The aim is to find the biaxial strain in the (111) plane at which the volume per atom of PbSe (rock salt) reaches 28.57 Å³, to within 0.03 Å³. Calculations with PBEsol in Quantum ESPRESSO 7.5 are used for this. No settings other than -1, -0.5, 0, +0.5 and +1 % are available for calculation.

At +0.5 %, the first result is 28.45 Å³.

With the result too low and given that stretching a crystal usually gives it more volume, the search moves to +1 %: 28.58 Å³.

That is close enough to 28.57 Å³, and the search finishes here.